For CsF (rock salt), the question is what share of F replaced by Cl gives a band gap of 7.495 eV, within 0.060 eV. Runs at different settings were calculated in GPAW 26.7.0 with HSE06@PBE. A separate method, PBEsol, was used to relax the crystal structures before these calculations were made. Calculations can only be carried out at the following settings: 0, 25, 50, 75 and 100 %.

The first run, at 100 %, gives 6.265 eV. Since the first result was too low and it came from the setting at the very end of the range, the search had to move in the only direction left. This led to 50 %, which gave 6.375 eV. The last step went the right way but not far enough, so the next run goes further, to 0 %. This gives 7.486 eV. This meets the target of 7.495 eV within the tolerance, and the search ends.